This search looks for the biaxial strain in the (001) plane at which the band gap of LiNbO3 (Pna2_1) hits 3.007 eV to within 0.020 eV, using PBEsol as implemented in SIESTA 5.4.2. Calculations can be done at -1.2, 0, +1.2 and +2.4 %, and at no other setting.

Our first setting is +2.4 %. It gives 2.630 eV.

Because the first run already used an extreme setting and its value was too low, the search can only move in one direction. We tried +1.2 % next, which gives 2.903 eV.

Right direction, too small a step. So we continue to 0 % and get 3.018 eV.

This is close enough to the target of 3.007 eV, and the search stops after three runs.

By interpolation between the runs, 3.007 eV exactly corresponds to about +0.11 %.

For reference, here are all the runs from this entry, in the order they were done.

```
strain (%),band gap (eV)
2.4,2.630
1.2,2.903
0,3.018
```